The aim was to find which of 9 crystals of space group F-43m has a density of states near the Fermi level of 0.341 states/eV per atom, within 0.030 states/eV per atom. Candidates were calculated one after another using LDA in GPAW. The following table reports, for each candidate, the mean nearest-neighbour distance obtained in earlier calculations.

```json
[
  {"candidate": "LiZnPtSn", "mean nearest-neighbour distance (Å)": 2.700},
  {"candidate": "TiAlIrW", "mean nearest-neighbour distance (Å)": 2.643},
  {"candidate": "LiMgAgSn", "mean nearest-neighbour distance (Å)": 2.837},
  {"candidate": "Li2InPt", "mean nearest-neighbour distance (Å)": 2.695},
  {"candidate": "TaAlCuPt", "mean nearest-neighbour distance (Å)": 2.658},
  {"candidate": "TiNbCu4", "mean nearest-neighbour distance (Å)": 2.522},
  {"candidate": "YCu4Pt", "mean nearest-neighbour distance (Å)": 2.562},
  {"candidate": "InCoCuAu", "mean nearest-neighbour distance (Å)": 2.634},
  {"candidate": "Li2GaAu", "mean nearest-neighbour distance (Å)": 2.635}
]
```

Among crystals of space group F-43m, a larger mean nearest-neighbour distance mostly goes with a lower density of states near the Fermi level, according to earlier results. We use this to guide the search. For the first candidate, LiZnPtSn, the density of states near the Fermi level came out as 0.257 states/eV per atom. The value was too low. The next candidate, Li2InPt, has a smaller mean nearest-neighbour distance of 2.695 Å, and it gave 0.344 states/eV per atom. It is therefore the crystal that was looked for. The search required two runs.